The pressure of CsPbI3 (cubic perovskite) should come to 0.3 GPa, within 0.1 GPa. The biaxial strain in the plane normal to [001] that achieves this is sought with PBE in the unnamed code. At -0.96, +0.81, +2.7 and +4.76 % a run is possible, and at no other setting.

A first calculation at +2.7 % returns −0.6 GPa. Because stretching a crystal lowers the pressure in it, a value that is too low calls for a move toward +0.81 %. There the result is −0.2 GPa. From the last two runs, a linear estimate gives roughly −1.6 %. −0.96 % is the nearest setting on offer, and it yields 0.3 GPa. That is within the tolerance of the target, so the search ends.